The question for GeSb2Te4 (single layer) is which strain along a shortest lattice vector under uniaxial stress puts its mean nearest-neighbour distance at 2.971 Å, allowing 0.001 Å either way. We find out with PET-OMat-S calculations in UPET. The settings available for the runs were 0, +1, +2 and +4 %, and no others.

We start at +2 %, which gives 2.978 Å. The value is above the target. With only one run we cannot tell which direction helps, so we try +1 % as well, which gives 2.981 Å. Going by a straight line through the last two runs, the target lies at about +4.3 %. So the next run is at +4 %, the nearest possible setting, which gives 2.971 Å. This run, at +4 %, gives 2.971 Å and meets the target, so we stop after three runs.